# A search for a set linear thermal expansion coefficient at 300 K across crystals of space group Cmcm

Goal: pick, from 15 crystals of space group Cmcm, a crystal with a linear thermal expansion coefficient at 300 K of 7 ×10⁻⁶/K within 1 ×10⁻⁶/K. The linear thermal expansion coefficient at 300 K comes from PBEsol runs in Quantum ESPRESSO, one candidate at a time. We already know the formation energy of each candidate from earlier calculations, listed here.

| candidate | formation energy (eV/atom) |
|---|---|
| InBr | −0.7405 |
| ScVO4 | −2.9538 |
| CaSi | −0.5871 |
| VGaO4 | −2.1885 |
| BaPb | −0.6285 |
| TiSi2 | −0.6752 |
| TiAl2 | −0.3567 |
| ZrSi | −1.0296 |
| InI | −0.6010 |
| YGe | −0.9757 |
| BaGe | −0.6482 |
| Mg2Cd | −0.0891 |
| SrSi | −0.5179 |
| VInO4 | −2.1189 |
| BaSi | −0.4895 |

Earlier results show a trend within crystals of space group Cmcm. A higher formation energy mostly comes with a larger linear thermal expansion coefficient at 300 K, which points to the next candidate. The first candidate is Mg2Cd, with a linear thermal expansion coefficient at 300 K of 25 ×10⁻⁶/K. Above target. Next comes ZrSi, with a lower formation energy (−1.0296 eV/atom), and the result is 7 ×10⁻⁶/K. This crystal fits the target of 7 ×10⁻⁶/K, and the search stops here.